The aim is to find the pressure at which the isotopically pure lattice thermal conductivity at 300 K of GaAlN2 (P3m1) reaches 212 W/(m K), within 2 W/(m K). Calculations with PET-OMAD-S in UPET 0.3.1 answer this. The set of possible settings was limited to 0, 3, 6, 9 and 12 GPa.

Run one is at 12 GPa, with a result of 221 W/(m K).

Since the first setting lies at one end of the range, a result that is too high leaves only one side open. The search moves to 9 GPa. This run gives 212 W/(m K).

The result is within the tolerance. No further runs are needed.